Value of share of Pb replaced by Sn giving a required Debye temperature for PbTe (rock salt)

At which share of Pb replaced by Sn does the Debye temperature of PbTe (rock salt) reach 159.3 K, within 2.0 K? Calculations with PET-OMAD-S in UPET answer this. The available settings are limited to 0, 25, 50, 75 and 100 %.

A first run at 25 % yields 169.0 K. Too high, with no direction known from one run. A second run at 0 % yields 159.0 K. That is close enough to the target, so the search stops here.